Here the pressure is varied until the calculated density of YGa2 (P6/mmm) lies within 0.01 g/cm³ of 6.15 g/cm³. All runs use r2SCAN+SOC in the unnamed plane-wave code. The available settings are 0, 1, 2 and 4 GPa, and runs at any other setting are not possible.

Starting at 2 GPa, the workflow obtains 6.22 g/cm³.
The value obtained so far is too high. Because pressure raises the density, the search moves to 1 GPa, which gives 6.15 g/cm³.
The value is close enough to the target, and the workflow ends the search at this point.